The question is which share of Ga replaced by Al brings the volume per atom of GaInAsP (P3m1) to 25.188 Å³, within 0.010 Å³. Each run uses PET-OMat-S in UPET. Only the settings 0, 33.3, 66.7 and 100 % are available for runs.

Starting at 66.7 % gives 25.000 Å³. The value falls short of the target, and the right direction is not yet clear. At 0 %, the result is 25.189 Å³. The result lies within tolerance, and the search is complete after two runs.